Tuning the density of YCd3 (Fm-3m) through the pressure

The question is at which pressure the density of YCd3 (Fm-3m) reaches 8.415 g/cm³, to within 0.020 g/cm³. Calculations with VASP at the PBEsol level are used to answer it. Calculations are, however, available only at 0, 1, 2, 3 and 4 GPa, so the answer must be drawn from these settings alone.

The calculation at 0 GPa returns 8.085 g/cm³. It is known that pressure raises the density. As the result obtained so far is too low, the search moves accordingly to 2 GPa, where the value is 8.304 g/cm³. On a linear estimate, the target should be met at approximately 3.0 GPa. The closest setting on offer is 3 GPa, and there the result is 8.406 g/cm³. This falls within the tolerance, and the search concludes after three runs.